Calculations with GFN1-xTB in tblite are used to find at which biaxial strain in the (0001) plane the volume per atom of WMoSe2S2 (P-6m2) comes to 18.376 Å³, within 0.030 Å³. The available settings are -1, -0.5, 0, +0.5 and +1 %. No other settings can be run.

A first calculation at 0 % yields 18.209 Å³. So far the value is too low. We know that stretching a crystal usually gives it more volume. The search therefore moves to +1 % and obtains 18.521 Å³. A straight line through the last two runs reaches the target at about +0.54 %. The nearest available setting is +0.5 %. It gives 18.359 Å³. The result meets the target of 18.376 Å³ within the tolerance. The search ends after three runs.